The task: find, among 14 crystals of four elements, a crystal whose minimum direct gap equals 2.34 eV to within 0.20 eV. r2SCAN calculations in the unnamed plane-wave code handle one candidate at a time.

The candidates and their known mean atomic masses:

```
candidate   structure  mean atomic mass (u)
ZnCd3HgSe5         Cm                 99.81
NaMgAlS3         C2/c                 28.41
In6SbAs2P3       P31m                 87.79
SrLi2SnS4       I-42m                 43.56
ZrHf2SiO8         R3m                 50.36
MgCd2TeO6       Fm-3m                 47.27
Cs2YAgF6        Fm-3m                 57.66
YScAl2O6         Imm2                 28.38
InGaZnO4          R3m                 44.85
Na2MgC2O6         R-3                 17.30
MgAg2GeTe4      I-42m                102.88
Zn3HgSeS3         R3m                 71.49
GaAgSnS4          I-4                 60.65
YSc2GaN4       I4/mmm                 38.07
```

For crystals of four elements, earlier results link a higher mean atomic mass mostly to a smaller minimum direct gap. We pick candidates with this in mind.

First we compute YSc2GaN4 and find a minimum direct gap of 0.90 eV.

The value lies below the target, so the next candidate has a lower mean atomic mass: Na2MgC2O6 at 17.30 u, giving 5.38 eV.

Fitting a straight line to the last two results places the target at a mean atomic mass of about 31.39 u. NaMgAlS3, at 28.41 u, is the closest of those left, and its result is 2.86 eV.

The results so far and the search rule put the mean atomic mass of the wanted crystal between 28.41 u and 38.07 u. No untried candidate falls in that range, so the search ends without a match. The closest result belongs to NaMgAlS3, with 2.86 eV.